At which biaxial strain in the (001) plane does the maximum atomic spin moment of MnB (Cmcm) reach 1.56 μB, within 0.01 μB? We answer this with a series of LDA calculations in VASP. The calculations start from structures that had already been relaxed with PBEsol. Runs were possible at 0, +1, +2 and +3 % and at no other settings, which limits the question to these points.

At +2 %, the initial run gives 1.59 μB. Since the value is too high and one point gives no direction, we try 0 % next, which yields 1.48 μB.

From the last two runs, a linear estimate puts the target at roughly +1.5 %. At +1 %, the closest setting available, the result is 1.55 μB. The value is therefore acceptable, and the search concludes after three runs in total.